The question was which of 9 crystals of space group I4/mmm that contain fluorine reaches a shear modulus of 12.76 GPa within 0.90 GPa, and we answered it by calculating one candidate at a time with PET-MAD-S 1.6 in UPET. Earlier calculations provide the formation energy for the candidates, as summarised in the table.

| candidate | formation energy (eV/atom) |
|---|---|
| K2Na3F5 | −2.906 |
| Na2MgF4 | −3.318 |
| Ca3Br4F2 | −2.827 |
| SrCa2F6 | −4.258 |
| Rb2MgF4 | −3.394 |
| K2MgF4 | −3.426 |
| K2MgCl2F2 | −2.702 |
| K2AgF4 | −2.300 |
| LuYCl2F4 | −3.797 |

Among crystals of space group I4/mmm that contain fluorine, a higher formation energy has mostly gone with a lower shear modulus in earlier results, and this guides which candidate to try.

For Rb2MgF4, the first candidate, the shear modulus is 25.01 GPa. This is too high, so we turned to a crystal with a higher formation energy: K2MgCl2F2, whose formation energy is −2.702 eV/atom, gives 12.58 GPa. With this the target of 12.76 GPa is met within the tolerance, and this crystal is the answer.